We searched for the pressure that brings the volume per atom of TiNb4CN4 (R3m) to 10.472 Å³ within 0.010 Å³, calculating each setting with r2SCAN+D3(BJ)-ATM in the unnamed code. The available runs are restricted to 0, 2.5, 5 and 7.5 GPa, and intermediate settings were not computed.

A first calculation at 0 GPa yields 10.549 Å³.

Given that pressure lowers the volume per atom, a value that is too high points toward 2.5 GPa, and the run there gave 10.467 Å³. The target, 10.472 Å³, is thus reached within the tolerance after two runs, and the search ends.